Selecting one of the crystals of three elements by its density

The search looks among 14 crystals of three elements for one with a density of 3.3 g/cm³, within 0.3 g/cm³. Each candidate is calculated in turn with PBE in VASP 6.6.1. For all candidates, the mean atomic mass is known in advance. The values are as follows.

| candidate | structure | mean atomic mass (u) |
|---|---|---|
| VGe2Sn | Pmm2 | 79 |
| TlPbBr3 | Pnma | 130 |
| SmLuIn2 | Heusler | 139 |
| IrRuSi2 | Pmn2_1 | 87 |
| TaMnFe4 | P-6m2 | 77 |
| MgSnS2 | P4/mmm | 52 |
| MnFe2Co | P3m1 | 56 |
| Mg2Cu3O5 | R3m | 32 |
| AlGa2P3 | Cmc2_1 | 43 |
| MnNi6Se8 | Fm-3m | 69 |
| AlIn3As4 | P3m1 | 84 |
| CoNi9Pt2 | P4/mmm | 81 |
| AlH3O3 | P2_12_12_1 | 11 |
| HgSbSe2 | R-3m | 120 |

The search was guided by earlier results for crystals of three elements. In these, the density is mostly higher where the mean atomic mass is higher. The search starts with MgSnS2. The result is 3.9 g/cm³. This exceeds the target. AlGa2P3 is chosen next, since its mean atomic mass of 43 u is lower. The result is 3.4 g/cm³. This is the crystal that was looked for. No further crystals were checked.